This section identifies which of 13 crystals of space group Cmmm has a longitudinal speed of sound of 6.58 km/s, within 0.10 km/s. The longitudinal speed of sound is calculated for one candidate at a time with PET-MAD-S 1.6 in UPET.

The table below lists the mean nearest-neighbour distance of each candidate, taken from earlier calculations.

| candidate | mean nearest-neighbour distance (Å) |
|---|---|
| TaNb3W4 | 2.751 |
| HfTaMo4 | 2.750 |
| V5Sn | 2.550 |
| V5Si | 2.547 |
| Li3SbTe4 | 2.991 |
| W3S7O2 | 2.194 |
| TiVSi2 | 2.522 |
| NaAsF4 | 2.073 |
| Hf3TiN4 | 2.224 |
| NbW | 2.787 |
| ZrTi2NbN4 | 2.188 |
| WMo2O9 | 1.896 |
| TaWMo4 | 2.728 |

For crystals of space group Cmmm, previous results show a lower longitudinal speed of sound in most cases where the mean nearest-neighbour distance is larger. This relation directs the search. For the first candidate, HfTaMo4, the calculation gives 4.98 km/s. A result below the target calls for a crystal with a smaller mean nearest-neighbour distance. The next candidate, TiVSi2 (2.522 Å), gives 7.02 km/s. Following a straight line through the two most recent results leads to a mean nearest-neighbour distance near 2.571 Å. The next candidate is therefore V5Sn, at 2.550 Å, giving 6.05 km/s. The value lies below the target. The search therefore moves to V5Si, with a smaller mean nearest-neighbour distance of 2.547 Å, and obtains 6.63 km/s. The result matches the target of 6.58 km/s within the tolerance, so this is the crystal that was looked for.